The question addressed here is what strain along [100] under uniaxial stress gives Sr2ScNbO6 (I4/m) a mean nearest-neighbour distance of 2.121 Å, within 0.001 Å. It is answered by a sequence of r2SCAN calculations in VASP. Calculations are available only at the following settings: -1.5, 0, +1.5 and +3 %.

The first run, at 0 %, gives 2.123 Å. So far the result is too high. It is known that stretching a crystal usually moves its atoms apart. The search therefore moves to −1.5 %, which yields 2.117 Å. The search ends without a setting that satisfies the tolerance. The results for −1.5 % and 0 %, which are adjacent among the available settings, bracket the target of 2.121 Å, yet both fall outside the tolerance. The nearest result is 2.123 Å, at 0 %. A straight line between the two points meets the target at approximately −0.5 %.